Using PBEsol in VASP, we look for the strain along [001] under uniaxial stress that brings the maximum zone-centre phonon frequency without LO shift of KNaAl2Te4 (I422) to 343.5 cm⁻¹, within 0.8 cm⁻¹. We restrict the search to -3, -1.5, 0, +1.5 and +3 %, since these are the only settings at which a run is possible.

At 0 %, our first run yields 335.0 cm⁻¹.

We fall short of the target, but one point does not tell us which way to move. A second run at +3 % gives 326.6 cm⁻¹.

A straight line through the last two runs reaches the target at about −3.0 %. The nearest available setting is −3 %, which gives 343.5 cm⁻¹.

This result meets the target within the tolerance, and the search ends.